To find a crystal among 12 crystals that contain aluminium with an effective electron mass of 0.274 mₑ, within 0.010 mₑ, the candidates were calculated one by one with PBEsol, using Quantum ESPRESSO 7.5. Prior to these calculations, PBE had been used to relax the crystal structures.

The table below lists the band gap of the candidates, as obtained in earlier calculations.

```
candidate          structure  band gap (eV)
Al3AsP2                 P3m1           1.25
Al3GaIn2N6              P31m           1.35
Al2GaInN4               P3m1           1.11
YAlO3       cubic perovskite           2.79
AlN                 wurtzite           3.96
AlInS3              P6_3/mmc           0.85
Al3GaIn2N6              P3m1           1.00
BaAl2B2O7                R32           4.62
Sc2Al3GaN6               P-1           1.33
Al6Sb3AsP2                Cm           0.31
Al3As2P                 P3m1           1.30
AlGa2As3                Imm2           0.60
```

The choice was guided by earlier results for crystals that contain aluminium, in which a larger band gap mostly went with a larger effective electron mass. For the first candidate, Al3GaIn2N6 (P3m1), the calculation gave an effective electron mass of 0.164 mₑ. This was too low, so a crystal with a larger band gap was tried next: YAlO3, with a band gap of 2.79 eV. It gave 0.457 mₑ. A straight line through the last two results placed the target at a band gap of about 1.67 eV. Of the remaining candidates, Al3GaIn2N6 (P31m) came nearest, with 1.35 eV, and gave 0.168 mₑ. No candidate was found to meet the requirement. From the computed values and the search rule, the band gap of the wanted crystal was expected to lie between 1.35 eV and 2.79 eV. None of the candidates not yet calculated fell there. The best result remained 0.168 mₑ, obtained for Al3GaIn2N6 (P31m), after three runs in total.